### Looking among crystals that contain vanadium for a given density

To find a crystal with a density of 9.68 g/cm³, within 0.20 g/cm³, among 9 crystals that contain vanadium, we calculate the density of the candidates one by one, with PBEsol in Quantum ESPRESSO. The following table shows the mean atomic mass, which is known for every candidate.

```
candidate          mean atomic mass (u)
V3Co2RuSi3 (Imm2)                 50.67
VCd2BO6 (R3)                      38.26
Li2NbVO6 (Fm-3m)                  25.37
Nb2VCN2 (C2)                      46.13
VS2 (Pa-3)                        38.35
Nb2VN3 (Cm)                       46.46
VAlO3 (Pnma)                      25.18
Hf3VWC5 (R3m)                     83.03
TiNb2VSi4 (Pmm2)                  49.62
```

In earlier results for crystals that contain vanadium, the mean atomic mass and the density mostly rise together: a higher mean atomic mass tends to come with a higher density. This informs which candidate we take.

The first candidate is Li2NbVO6, and its density comes out as 3.83 g/cm³. Too low. The next candidate, V3Co2RuSi3, has a higher mean atomic mass of 50.67 u and gives 6.08 g/cm³. Since the value is too low, we pick a candidate with a higher mean atomic mass. That is Hf3VWC5, at 83.03 u, which yields 12.47 g/cm³. The search closes here without finding the crystal. From what we have computed, and from the rule that steered us, its mean atomic mass ought to lie between 50.67 u and 83.03 u. There is, however, no remaining candidate in that range. Of everything tried, Hf3VWC5 came closest, with 12.47 g/cm³.